## Search over pressure for a set lattice parameter a of Mg2Si (antifluorite)

Target: a lattice parameter a of 6.322 Å for Mg2Si (antifluorite), within 0.007 Å. To get there, the pressure is changed and each run is calculated in GPAW 26.7.0 with PBEsol. We can set up runs at 0, 1.5, 3 and 4.5 GPa and at no other setting.

Beginning with 4.5 GPa, the value comes out at 6.178 Å.
So far the value is too low. Known from physics: pressure usually shortens the lattice parameters. Next run uses 1.5 GPa and gives 6.269 Å.
A straight line through the last two runs reaches the target at about −0.2 GPa. The nearest available setting is 0 GPa, which gives 6.322 Å.
Close enough to 6.322 Å. Stopped after three runs.